## Searching crystals that contain aluminium for a wanted band gap

Here is the question. Which of these 10 crystals that contain aluminium has a band gap of 3.899 eV, within 0.100 eV? We calculate the band gap one candidate at a time, with HSE06@PBE in GPAW 26.7.0. The structures were relaxed beforehand. That was done with PBEsol. For each candidate, the mean atomic mass is already known. Here it is:

```json
[
  {"candidate": "AlGa6InO12", "structure": "P1", "mean atomic mass (u)": 37.61},
  {"candidate": "Al5Ga3C2O8", "structure": "P1", "mean atomic mass (u)": 27.56},
  {"candidate": "Al8BiAs7", "structure": "Pmm2", "mean atomic mass (u)": 59.33},
  {"candidate": "Al4GaAs5", "structure": "Imm2", "mean atomic mass (u)": 55.23},
  {"candidate": "Al3BN4", "structure": "P-43m", "mean atomic mass (u)": 18.47},
  {"candidate": "YAlO3", "structure": "Pnma", "mean atomic mass (u)": 32.78},
  {"candidate": "Al3InN4", "structure": "Cm", "mean atomic mass (u)": 31.47},
  {"candidate": "AlPb2SbO6", "structure": "P4/mmm", "mean atomic mass (u)": 65.91},
  {"candidate": "Al2B3As4P", "structure": "Cm", "mean atomic mass (u)": 41.71},
  {"candidate": "Al5In2Sb4AsP2", "structure": "Cm", "mean atomic mass (u)": 70.60}
]
```

Earlier results give us a hint for crystals that contain aluminium. Those with a higher mean atomic mass mostly have a smaller band gap. We let this guide the choice.

We calculate Al5Ga3C2O8 first and get 4.779 eV. Too high. We move to AlGa6InO12, whose mean atomic mass is higher at 37.61 u. That gives 3.907 eV. That result falls inside the tolerance. The search ends here with this crystal, after two runs.